This brief records a search for the share of Si replaced by C that brings the transverse speed of sound of Si (diamond) to 5.16 km/s, to within 0.05 km/s, using PBEsol as implemented in GPAW. The runs were restricted to 0, 12.5, 50, 75 and 100 %, and no other settings can be evaluated.

The run at 50 % returns 7.61 km/s. Being too high, the result calls for a second run to establish the direction. At 75 %, the value is 8.86 km/s. The straight line through the previous two results meets the target at about 1 %. Taking the nearest available setting, 0 %, the value obtained is 5.14 km/s. With this result inside the tolerance, the search stops.